The question is at what pressure the mean nearest-neighbour distance of Ba3ZrTi2O9 (Pmm2) reaches 2.102 Å, to within 0.001 Å. It is answered by calculations with PBEsol in VASP. The set-up allows 0, 1.5, 3 and 6 GPa only, so any answer has to come from one of these.

Starting at 0 GPa, the result is 2.113 Å. 3 GPa was chosen next because pressure usually brings the atoms closer together and the last value was too high. It comes out at 2.108 Å.

Drawing a straight line through the last two points puts the target near 6.6 GPa. We run the nearest available setting, 6 GPa, and get 2.103 Å. That is within the tolerance of the target, so the search stops here after three runs.